This search identifies, among 12 films with (11-20) faces, a crystal whose surface energy equals 2.6 J/m² within 0.1 J/m², calculating one candidate at a time (PBEsol, the unnamed code). From earlier calculations, the candidates have the following mean nearest-neighbour distances:

```
candidate           crystal structure    film  mean nearest-neighbour distance (Å)
GaIn3AsN3(11-20)                 P3m1   3.6 Å                                2.044
Al2Ga2InSb5(11-20)                R3m   6.6 Å                                2.669
La2MgMnO6(11-20)                  R-3  11.0 Å                                1.977
AlGa4P5(11-20)                    R3m   7.7 Å                                2.332
Cs4CdAsP(11-20)                   R3m   6.2 Å                                3.021
TiCrCN(11-20)                     R3m   8.9 Å                                1.914
K2ZnCdBi2(11-20)                P-6m2   7.2 Å                                2.952
AlB2AsP2(11-20)                  P3m1  10.0 Å                                2.053
Hg5Te2Se2S(11-20)                 R3m   4.4 Å                                2.597
In2S3(11-20)                     R-3c   6.6 Å                                2.500
W2SiGe(11-20)                   P-6m2   4.7 Å                                2.467
CsVBr3(11-20)                P6_3/mmc   7.5 Å                                2.772
```

Guided by earlier results, in which films with (11-20) faces with a larger mean nearest-neighbour distance mostly show a lower surface energy, the search proceeds accordingly. The first candidate, La2MgMnO6(11-20), gives 1.2 J/m². Since the value lies below the target, we turn to TiCrCN(11-20), whose mean nearest-neighbour distance is smaller at 1.914 Å. It gives 2.6 J/m². The search stops here: this is the crystal sought.